This workflow looks for the biaxial strain in the (001) plane that brings the density of Ta2Nb3C2N3 (Amm2) to 9.99 g/cm³, allowing a deviation of 0.02 g/cm³, and answers the question with MACE-MPA-0 calculations in MACE. The available settings are 0, +1.2, +2.4 and +3.6 %, and runs at any other setting are not possible.

Starting at +2.4 %, the workflow obtains 10.14 g/cm³.

It is known that stretching a crystal usually lowers its density. With the value so far too high, the workflow continues on the side this indicates and calculates +3.6 %, which yields 10.00 g/cm³. With this, the target of 9.99 g/cm³ is met within the tolerance, and no further runs are needed.